# Finding the thickness of a film with (11-20) faces at which CdHgS2 (R3m) reaches a target mean nearest-neighbour distance

Target: a mean nearest-neighbour distance of 2.5036 Å for CdHgS2 (R3m), within 0.0020 Å. Setting to vary: thickness of a film with (11-20) faces. Each value is calculated with PET-OMat-S in UPET 0.3.1. Only 4.2, 6.3, 8.4 and 10.5 Å can be used as settings.

Starting at 8.4 Å gives 2.5103 Å.
That is above the target. A single run cannot tell the direction, so we also try 4.2 Å. It gives 2.4837 Å.
The results at 4.2 Å and 8.4 Å bracket the target. We try 6.3 Å, which lies between them. The value is 2.5023 Å.
The result lies within the tolerance, so the search is over.